Among 11 crystals that contain carbon, a density of 3.0 g/cm³, within 0.2 g/cm³, is sought. Each candidate is calculated in turn with PBE in GPAW.

The candidates and their known mean atomic mass are as follows.

```
candidate    structure  mean atomic mass (u)
TiC        zinc blende                 29.94
ZrHf2C3           Immm                 80.71
TiSi3C4          P-4m2                 22.52
Si5SnC6             Pm                 27.60
Sc3FeC4           Immm                 29.84
CO2           P4_32_12                 14.67
Si3Ge3PbC          R3m                 65.17
MgInHC          P4/mmm                 38.04
Ge4Sn3C           P3m1                 82.33
Nb4ZnPbC2        P-6m2                 83.53
GeSn2C            P3m1                 80.52
```

For crystals that contain carbon, earlier results link a higher mean atomic mass to a higher density in most cases. The choice follows this rule. ZrHf2C3 is calculated first and gives 10.5 g/cm³. The value lies above the target, so CO2 is chosen for its lower mean atomic mass, 14.67 u. It yields 3.1 g/cm³. This meets the target within the tolerance, so the search ends here with this crystal.